Screening of films that contain aluminium for a specified ionisation energy

Using HSE06@PBE in GPAW, we calculated the ionisation energy for one candidate at a time in order to find which of 11 films that contain aluminium reaches 6.057 eV within 0.030 eV. The structures were not relaxed in this step but had already been optimised with LDA.

Prior calculations have established the band gap of all the candidates, and we summarise them as follows.

```
candidate             crystal structure                   film  band gap (eV)
Al2In2As3P(010)                      Cm                 10.2 Å          1.453
Al2CO(11-20)                      P-6m2                  5.1 Å          2.741
AlGaInN3(001)                      P2_1                 14.6 Å          2.944
AlGa4As5(010)                        Cm                  6.0 Å          0.806
Al2InSb2As(100)                   I-4m2                  8.6 Å          1.181
AlN(110)                    zinc blende                  4.6 Å          2.902
AlAgTe2(110)                      I-42d                  8.8 Å          2.102
Al3As2P(100)                      I-4m2                  7.9 Å          1.890
AlGaInAs3(11-20)                   P3m1                  6.1 Å          0.873
Al2Ga2In2As5P(11-20)                  –  8 Å, P at the surface          1.737
AlIn2As2P(010)                       Cm                  4.1 Å          2.372
```

For films that contain aluminium, previous calculations indicate that those with a larger band gap mostly also have a higher ionisation energy, and the next candidate was chosen on this basis.

The first candidate, AlIn2As2P(010), gave an ionisation energy of 5.758 eV. The result lies below the target. The next candidate, AlN(110), has a larger band gap (2.902 eV) and gave 6.039 eV. As the value lies within the tolerance, this is the crystal sought, found after two runs.